The goal is a crystal with a minimum direct gap of 0.9 eV, within 0.1 eV, from among 11 crystals that contain aluminium. Each candidate is computed separately using r2SCAN+D3(BJ) in VASP. The crystal structures were relaxed beforehand with LDA.

The table gives the known mean atomic mass for every candidate.

| candidate | mean atomic mass (u) |
|---|---|
| AlIn6N7 (I-4m2) | 58 |
| Ga3AlN4 (Cm) | 37 |
| AlIn6P7 (I-4m2) | 67 |
| AlGa3SbP3 (Pmm2) | 56 |
| AlIn6Sb7 (I-4m2) | 112 |
| Al3GaAsP3 (R3m) | 40 |
| AlGa3P4 (Cm) | 45 |
| AlGa3Sb4 (Cm) | 90 |
| AlGa3SbAs3 (Pmm2) | 73 |
| AlIn6As7 (I-4m2) | 89 |
| Ga3AlAs4 (Cm) | 67 |

In earlier results for crystals that contain aluminium, the mean atomic mass and the minimum direct gap mostly move in opposite directions: a higher mean atomic mass comes with a smaller minimum direct gap. The search uses this.

1. Starting with AlIn6As7, the result is 0.6 eV.
2. This is too low, so a crystal with a lower mean atomic mass is next: AlGa3SbAs3, with 73 u. It gives 1.0 eV.

The result matches the target of 0.9 eV within the tolerance. This crystal is the one looked for.